**Among crystals of space group R3 that contain oxygen: finding a crystal with a given lattice parameter a**

The task was to find a crystal with a lattice parameter a of 5.1429 Å, within 0.0300 Å, among 12 crystals of space group R3 that contain oxygen. Calculations used vdW-DF-C09 in SIESTA, one crystal after another. Each candidate came with a known mean atomic mass, shown below.

| candidate | mean atomic mass (u) |
|---|---|
| Li2TaNbO6 | 38 |
| Na2TaNbO6 | 42 |
| LaLuAl2O6 | 46 |
| ScAlIn2O6 | 40 |
| V2CuHO6 | 26 |
| KV2HO6 | 24 |
| NaLiNb2O6 | 31 |
| NaV2HO6 | 22 |
| LiPb2BiO6 | 73 |
| V2AgHO6 | 31 |
| LaYScAlO6 | 40 |
| ScAlBi2O6 | 59 |

For crystals of space group R3 that contain oxygen, earlier data linked mean atomic mass and lattice parameter a. A higher mean atomic mass mostly came with a larger lattice parameter a. That guided which candidate we tried.

The first candidate was V2AgHO6. Its lattice parameter a came out as 4.7952 Å. The value fell short, so we moved to a higher mean atomic mass. Na2TaNbO6, at 42 u, gave 5.4988 Å. We drew a straight line through the last two results. It reached the target at a mean atomic mass of about 36 u. The closest remaining candidate was Li2TaNbO6 (38 u). It gave 5.1574 Å. The crystal matched the target. We stopped here.